Screening crystals that contain sulfur by effective electron mass

The aim is to find, among 10 crystals that contain sulfur, one whose effective electron mass comes to 0.17 mₑ, within 0.01 mₑ. I ran LDA (VWN) in FLEUR for one candidate at a time. The structures used here had already been relaxed with PBEsol.

For reference, this table shows the band gap of each candidate from earlier calculations.

| candidate | band gap (eV) |
|---|---|
| BeCd2S3 (P3m1) | 1.38 |
| K6SeS2 (I4/mmm) | 2.06 |
| K4SeS (R-3m) | 1.99 |
| CsBiS2 (R-3m) | 1.17 |
| KAuS (Cmcm) | 1.83 |
| CsLaS2 (R-3m) | 2.27 |
| MgCd2S3 (P3m1) | 1.37 |
| ZnBeS2 (P-4m2) | 2.89 |
| BaAgSF (P4/nmm) | 1.38 |
| ZnCd2S3 (P3m1) | 1.01 |

The choice of candidates follows earlier results for crystals that contain sulfur: there, those whose band gap is larger mostly have an effective electron mass that is larger as well.

First I calculated K4SeS and got 0.32 mₑ.

The value lies above the target, so I went on to MgCd2S3, whose band gap is smaller (1.37 eV). It gave 0.15 mₑ.

The result was below the target, so the next run was BeCd2S3, with its larger band gap of 1.38 eV. It gave 0.17 mₑ.

This crystal is the one I was looking for, so the search ends here.